At which biaxial strain in the (10-10) plane does the maximum zone-centre phonon frequency without LO shift of K2PdC2 (P-3m1) reach 1851 cm⁻¹, to within 3 cm⁻¹? Calculations with PBEsol in VASP answer this. The available settings are -2.25, -1.5, -0.75 and 0 %, and no others.

A first run is made at 0 %. It gives 1828 cm⁻¹. -1.5 % comes next and gives 1872 cm⁻¹. The opening run, made at the end of the range, came out too low, which left only one direction to search. On a linear estimate the target lies at about -0.78 %. The nearest setting that can be used is -0.75 %. It gives 1850 cm⁻¹. That is within the tolerance, so the search ends here.